The task is to find, among 9 crystals that contain silicon, one with a formation energy of −3.10 eV/atom to within 0.10 eV/atom. I run PBE+U in VASP for one candidate after another.

The candidates and their known mean atomic mass are as follows.

\begin{tabular}{lrr}
\hline
candidate & structure & mean atomic mass (u) \\
\hline
EuSiPbO4 & P2\_12\_12\_1 & 64 \\
SrMnSi2O6 & C2/c & 29 \\
GdRuSiGe & Immm & 90 \\
GdPt2Si & Pnma & 144 \\
YFeSi2O7 & C2 & 28 \\
Gd3Ni4Si2P2 & Immm & 75 \\
Gd4Rh4Si3 & C2/c & 102 \\
SrGdSi4N7 & P6\_3mc & 35 \\
Eu3Rh2Si2 & Pbcm & 103 \\
\hline
\end{tabular}

The choice follows what earlier results show for crystals that contain silicon, namely that the formation energy tends to rise with the mean atomic mass.

For Gd3Ni4Si2P2, the first candidate, the formation energy comes out as −0.97 eV/atom. The result is above the target. Next is YFeSi2O7, with a lower mean atomic mass of 28 u, which gives −3.10 eV/atom. So the answer is YFeSi2O7, with −3.10 eV/atom, reached after two runs.